### Choosing a crystal with a set band gap from a group of sheets that contain iodine

The question was which of 12 sheets that contain iodine would reach a band gap of 2.809 eV, to within 0.080 eV. To answer it, the band gap was calculated for one candidate after another with r2SCAN+D3(BJ), using VASP. Earlier calculations had given the mean nearest-neighbour distance for each candidate, as shown in the following table.

```
candidate                          form  mean nearest-neighbour distance (Å)
PbI2                       single layer                                3.246
BiSbI6                         2 layers                                3.041
CuI                            5 layers                                2.639
Ag2IBr     turned 180°, I over a hollow                                2.774
MoPI                           3 layers                                2.556
BiIO                           2 layers                                2.686
HgI2                       single layer                                2.829
MgZnI4                         2 layers                                2.866
Mg4I5Br3                   single layer                                2.781
CdI2                           3 layers                                3.002
BiI3                       single layer                                3.094
LaI3                       single layer                                3.176
```

Among sheets that contain iodine, a larger mean nearest-neighbour distance had mostly come with a larger band gap in earlier results, so this trend was followed when picking candidates.

I started with PbI2, which gave 2.970 eV. The value was too high. The next candidate therefore had a smaller mean nearest-neighbour distance: LaI3, with 3.176 Å, which gave 3.592 eV. The result for LaI3 moved away from the target, against the rule of thumb, which showed that the mean nearest-neighbour distance was not all that mattered. The search continued. To bring the value down, a candidate with a smaller mean nearest-neighbour distance was needed. The choice was CdI2, at 3.002 Å, and its result was 2.771 eV. This matched the target of 2.809 eV, and the search was stopped.